The pressure at which the lattice parameter a of TaPtS4 (P2/m) reaches 5.64 Å, within 0.01 Å, is sought by calculations with r2SCAN+D3(BJ) in VASP. Calculations are available for 0, 0.5, 1 and 1.5 GPa only.

The first calculation, at 0 GPa, results in 5.66 Å. The result is too high, and pressure usually shortens the lattice parameters. The next setting is therefore 1 GPa, for which 5.55 Å is obtained. The target lies between the results at 0 GPa and 1 GPa, so 0.5 GPa, which lies between them, is tried next. It gives 5.60 Å. No available setting gives a value within the tolerance. The target of 5.64 Å lies between the results for 0 GPa and 0.5 GPa, which are neighbours. Of these, 0 GPa is closer, at 5.66 Å, and a linear estimate places the target at about 0.17 GPa.